**Target transverse strain of ScGaN2 (R-3m): scan over strain along [0001] under uniaxial stress**

The question was at which strain along [0001] under uniaxial stress the transverse strain of ScGaN2 (R-3m) would come to 0.118 %, with a tolerance of 0.020 %. Calculations with MACE-MPA-0 in MACE 0.3.16 were used to answer it. Runs could be carried out only at -1.5, -0.75, +0.75 and +1.5 %.

The first run, at -1.5 %, gave 0.261 %. The result was too high, and it is known that a crystal that is stretched in one direction usually shrinks across it. The search therefore moved to -0.75 %, which gave 0.125 %. With 0.125 % at -0.75 %, the target of 0.118 % was met, after two runs.